Among 12 crystals that contain oxygen, we look for one that reaches a mean nearest-neighbour distance of 2.05 Å, within 0.04 Å, calculating each candidate with rev-vdW-DF2 in CP2K.

The table below lists the mean atomic mass of each candidate, which is already known:

```
candidate             mean atomic mass (u)
SiO2 (Cc)                            20.03
NbO (Pm-3m)                          54.45
TaVO5 (I4mm)                         44.56
TaNbAg2O6 (R3)                       58.56
Ba2CuTeO2 (P4/mmm)                   82.97
LaZrNO2 (I2_12_12_1)                 55.23
WMoO6 (Imma)                         46.97
PtSO (R3m)                           81.05
Cu2O (Pn-3m)                         47.70
SrO (rock salt)                      51.81
NbO2 (P4_2/mnm)                      41.63
SiO2 (P6_222)                        20.03
```

Among crystals that contain oxygen, a higher mean atomic mass mostly goes with a larger mean nearest-neighbour distance, as earlier results show. The search uses this to choose its candidates.

1. The search starts with PtSO, whose mean nearest-neighbour distance comes out as 2.22 Å.
2. This is too high, so the next candidate has a lower mean atomic mass: TaNbAg2O6, with 58.56 u. It gives 2.03 Å.

So the search ends here, with the crystal it looks for.